## LiAlSi (half-Heusler): finding the right biaxial strain in the (110) plane for a target in-plane stress

We want the in-plane stress of LiAlSi (half-Heusler) at -2.53 GPa, within 0.40 GPa, and need the biaxial strain in the (110) plane that gets us there. Method: LDA, program: SIESTA 5.4.2. The available settings are limited to -2, -1, +1 and +2 %, and the answer must be sought among these.

The first run, at -1 %, gives -1.70 GPa. With the value too high and knowing that more stretching needs more tensile stress, we step over to -2 %. That run gives -3.58 GPa. Neither -2 % nor -1 % gets within the tolerance of the target, although -2.53 GPa lies between their results and the two settings are neighbours. The nearer one is -1 %, with -1.70 GPa. A straight line through both results crosses -2.53 GPa at about -1.4 %.